Search over share of Nb replaced by Ta for a set density of NbN (I4_1md)

The density of NbN (I4_1md) should come to 7.9 g/cm³ (tolerance 0.3 g/cm³). The share of Nb replaced by Ta is varied, and each setting is calculated with SevenNet-0 in SevenNet 0.13.0. Calculations are limited to 0, 25, 50, 75 and 100 %.

Beginning with 100 %, the value comes out at 14.7 g/cm³.

With the first run at the end of the range and the result too high, the search can only go one way. 75 % comes next and gives 13.1 g/cm³.

Right direction, too short a step. The next run at 50 % gives 11.4 g/cm³.

The last step went the right way but not far enough. Further on, at 0 %, the value is 8.0 g/cm³.

Close enough to 7.9 g/cm³. Stopped after four runs.

Each run from the steps above appears here in sequence.

| share replaced (%) | density (g/cm³) |
|---|---|
| 100 | 14.7 |
| 75 | 13.1 |
| 50 | 11.4 |
| 0 | 8.0 |